## Crystals that contain copper: selection by density

The aim is to find which of 9 crystals that contain copper has a density of 5.48 g/cm³, within 0.08 g/cm³. The density is calculated with PET-MAD-S 1.6+D3(BJ) in UPET, one candidate at a time. Each candidate's mean atomic mass is known beforehand and appears in the following table.

```
candidate             mean atomic mass (u)
CdCu4HgSn2Te8 (Amm2)                114.09
LaCuO2 (R-3m)                        58.61
Ga2CuAgSe4 (I-4)                     78.34
GaCuS2 (I-42d)                       49.35
Cu5Ag3O4 (Cm)                        58.78
CuH4C5SN3 (P2_1)                     14.41
GaCu2BSe4 (I-4)                      65.44
CuCl (zinc blende)                   49.50
LiCuBr2 (P-4m2)                      57.57
```

Earlier results for crystals that contain copper show that those with a higher mean atomic mass mostly have a higher density. This guides the choice of candidates.

The search begins with Cu5Ag3O4, and the calculation gives 6.91 g/cm³. Because the last result is too high, the search moves to a crystal with a lower mean atomic mass, namely GaCuS2 (49.35 u). The result is 4.47 g/cm³. Drawing a straight line through the two most recent results points to a mean atomic mass near 53.25 u. Among the crystals left, CuCl, at 49.50 u, is nearest, and its result is 4.38 g/cm³. The value for CuCl runs against the expected trend and lies further from the target. Other factors besides the mean atomic mass play a part, and the search continues. Because the last result is too low, the search moves to a crystal with a higher mean atomic mass, namely LaCuO2 (58.61 u). The result is 5.48 g/cm³. That result is within the tolerance, so this is the crystal that was sought.